# Searching among crystals of space group P-4m2 for a chosen elastic constant C11

Task: among 10 crystals of space group P-4m2, locate one whose elastic constant C11 lies within 9.00 GPa of 86.25 GPa. Each candidate gets its own PET-OMat-S+D3(BJ) calculation in UPET.

The volumes per atom of the candidates come from earlier calculations and are listed below.

```
candidate   volume per atom (Å³)
Cd2SeS                      26.9
InBN2                       10.0
Cd2TeS                      29.7
Al3CuP2Se2                  20.7
ZrTiCo2Sb2                  17.4
ZrTiCo2As2                  15.1
AlGaIn2As4                  25.6
AlInP2                      22.7
CdHgCl4                     26.3
YInN2                       16.9
```

The choice follows a trend from earlier results: in crystals of space group P-4m2, the volume per atom and elastic constant C11 mostly move in opposite directions, so a larger volume per atom points to a lower elastic constant C11. Starting candidate ZrTiCo2Sb2. Result: 254.86 GPa. Too high. We pick Cd2SeS with a larger volume per atom of 26.9 Å³ and obtain 80.28 GPa. This crystal is the one the search looks for, so it stops here.